At what pressure does the density of TaAl2 (P6_222) reach 8.59 g/cm³, within 0.04 g/cm³? We answer this with MACE-MPA-0 calculations in MACE. Calculations can only be run at the following settings: 0, 4, 8, 12 and 16 GPa.

The run at 0 GPa comes out at 7.85 g/cm³. Because pressure raises the density, a result that is too low calls for a move towards 4 GPa. That run gives 8.05 g/cm³.

From the last two runs, a linear estimate gives roughly 14.8 GPa. The run at 16 GPa, the closest available, yields 8.57 g/cm³. This is close enough to 8.59 g/cm³, and the search ends after three runs.